## Biaxial strain in the (0001) plane needed to reach a target strain normal to the plane in WMoSe2S2 (P-6m2)

For WMoSe2S2 (P-6m2), the question is which biaxial strain in the (0001) plane gives a strain normal to the plane of 0.389 %, within 0.040 %. Calculations with PBE+D3(BJ), run in VASP 6.6.1, are used to answer it. For this question, results exist at -1, -0.5, +0.5 and +1 % only.

The search starts at +1 %, and the value there is -0.352 %.
Because a crystal that is stretched in a plane usually gets thinner across it, a result that is too low tells us which side to search on. The next run uses -0.5 % and gives 0.183 %.
Drawing a straight line through the last two points gives about -1.08 % for the target. The nearest setting we can use is -1 %. It gives 0.368 %.
This is close enough to 0.389 % to stop, after three runs in total.